At which pressure does the lattice parameter c of SnS2 (CdI2 type) come to 5.604 Å, within 0.010 Å? We run PBE+D3(BJ) calculations in ABINIT 10.8.3 to find out. We restrict the search to 0, 0.5, 1 and 1.5 GPa, since the setup allows runs at these settings only.

The first run, at 0 GPa, gives 5.795 Å. The current value is too high, and pressure usually shortens the lattice parameters. The next run therefore uses 0.5 GPa and returns 5.732 Å. By a linear estimate, the target lies at about 1.52 GPa. The run at 1.5 GPa, the nearest available setting, gives 5.604 Å. This lies within the tolerance, and the search closes after three runs.